Using the unnamed code with PBEsol, runs at several values of the biaxial strain in the (001) plane are made until the density of states near the Fermi level of Ba2SmCu3O7 (Pmmm) is within 0.01 states/eV per atom of 0.69 states/eV per atom. Runs are available only at the following settings: -1.2, 0, +1.2 and +2.4 %.

The first run, at 0 %, gives 0.66 states/eV per atom.

Too low so far. To find out which way to move, a second run is done at +1.2 %, with a result of 0.69 states/eV per atom.

That falls within the tolerance, which completes the search in two runs.